### The density of TiNi4As2 (P4_2/mnm) as we varied the strain along [110] under uniaxial stress

We wanted to find the strain along [110] under uniaxial stress at which TiNi4As2 (P4_2/mnm) had a density of 7.74 g/cm³, give or take 0.01 g/cm³. For that we ran MACE-MPA-0 in MACE 0.3.16. Only the settings -1.5, 0, +1.5 and +3 % are admissible for the calculations.

The first run, at 0 %, gave 7.83 g/cm³.

Since stretching a crystal usually lowers its density, and our value was too high, we went to +1.5 % next. It came out at 7.78 g/cm³.

Joining the last two results with a straight line pointed to about +2.7 % for the target. The run at +3 %, the nearest available setting, gave 7.74 g/cm³.

This was close enough to 7.74 g/cm³, so no further runs were needed.